Question: which of 14 crystals of four elements reaches a minimum direct gap of 4.0 eV, within 0.1 eV? I compute candidates one by one using r2SCAN+rVV10 in VASP 6.6.1. Structures had been relaxed with r2SCAN prior to these runs.

The table shows the mean atomic mass, which is known for all candidates.

| candidate | structure | mean atomic mass (u) |
|---|---|---|
| La2YAl3O9 | P-3m1 | 39.4 |
| AlGa2Sb2As | Imm2 | 80.8 |
| HfTi2Pb3O9 | Cmmm | 69.3 |
| La2HfS2N2 | P-6m2 | 78.3 |
| TaAl2SbO8 | P2 | 40.4 |
| HfMoN2O2 | C2/m | 55.7 |
| ZrHf2SnSe8 | I-42m | 99.9 |
| MgCdGe2O4 | Pm | 43.2 |
| KScPb2S6 | Amm2 | 69.1 |
| ZrHfSiO6 | P3m1 | 43.8 |
| LaLuAl2O6 | P4/mmm | 46.4 |
| CdSiAsP | I2_12_12_1 | 61.6 |
| Al2Ga6AsP7 | P3m1 | 47.8 |
| SrTi2PbO6 | I-42m | 48.7 |

For crystals of four elements, earlier results show mean atomic mass and minimum direct gap mostly moving in opposite directions: a higher mean atomic mass usually means a smaller minimum direct gap. I pick candidates accordingly. My first run is for Al2Ga6AsP7. The minimum direct gap is 1.7 eV. Below the target, so the next candidate should have a lower mean atomic mass. La2YAl3O9, at 39.4 u, gives 4.0 eV. At 4.0 eV, La2YAl3O9 meets the target of 4.0 eV, after two runs.